The question is which of 12 crystals of two elements reaches a band gap of 6.4 eV, to within 0.2 eV. Each candidate is calculated separately with rSCAN, using GPAW. The structures used here are not relaxed with the same method. They were relaxed earlier with r2SCAN.

The mean atomic mass is known for all candidates and is given below.

\begin{tabular}{lr}
\hline
candidate & mean atomic mass (u) \\
\hline
ZnF2 (fluorite) & 34.5 \\
TaCu5 (P6\_322) & 83.1 \\
SnS2 (Fd-3m) & 60.9 \\
TiO2 (P6\_222) & 26.6 \\
Ta2Se5 (C2/m) & 108.1 \\
LaPt5 (P6/mmm) & 185.7 \\
In2Sn (antifluorite) & 116.1 \\
Ca2Ge (antifluorite) & 50.9 \\
SnF3 (Fm-3m) & 43.9 \\
Si7Sn (Amm2) & 39.4 \\
SiO2 (Pccn) & 20.0 \\
VCo3 (Cu3Au type) & 56.9 \\
\hline
\end{tabular}

To decide which candidate to try, we use what is known about crystals of two elements. Earlier results show that those with a higher mean atomic mass mostly have a smaller band gap.

1. First, Ca2Ge is calculated. The result is a band gap of 0.8 eV.
2. Too low. Following the rule of thumb, we pick SiO2, with a lower mean atomic mass of 20.0 u. The result is 6.4 eV.

This crystal meets the target of 6.4 eV within the tolerance. The search ends here, after two runs.